# A target band gap among crystals that contain nitrogen

To find which of 9 crystals that contain nitrogen reaches a band gap of 2.169 eV within 0.090 eV, the candidates are calculated one by one with revPBE in GPAW. All calculations start from structures relaxed earlier with PBEsol. Listed below is the mean atomic mass of each candidate, which is already known.

```
candidate    structure  mean atomic mass (u)
ScAlN2           P-4m2                    25
Ti2N            rutile                    37
Y6AlGaN8          P3m1                    46
GaBPN             P3m1                    31
ZrHf2TiN4         P2/m                    69
Al4GaIn7N12       P3m1                    48
TaNb2VC2N2          Pm                    59
SnH5CBr3N2        Amm2                    34
TiGeN2O             Cc                    33
```

The choice of the next candidate draws on earlier results for crystals that contain nitrogen: there, a higher mean atomic mass mostly accompanies a smaller band gap.

The first candidate is TaNb2VC2N2, with a band gap of 0.000 eV. The result is too low, so the next candidate should have a lower mean atomic mass: ScAlN2, at 25 u, which gives 2.172 eV. With this result inside the tolerance, the search among crystals ends after two runs.